**Search over biaxial strain in the (001) plane for the density of Sr2HfTiO6 (Pmm2)**

Question: at which biaxial strain in the (001) plane does the density of Sr2HfTiO6 (Pmm2) reach 6.227 g/cm³, within 0.009 g/cm³? The answer is obtained from SevenNet-0 calculations in SevenNet. Calculations are available only at -2.4, -1.2, 0, +1.2 and +2.4 %.

Starting at 0 %, the value obtained is 6.159 g/cm³.

The result is too low. The next setting, -2.4 %, was taken on the side indicated by the fact that stretching a crystal usually lowers its density. It gave 6.253 g/cm³.

A straight line through the last two runs reaches the target at about -1.7 %. The nearest available setting is -1.2 %, which gives 6.231 g/cm³.

This satisfies the tolerance for the target value 6.227 g/cm³, and the search ends after three runs.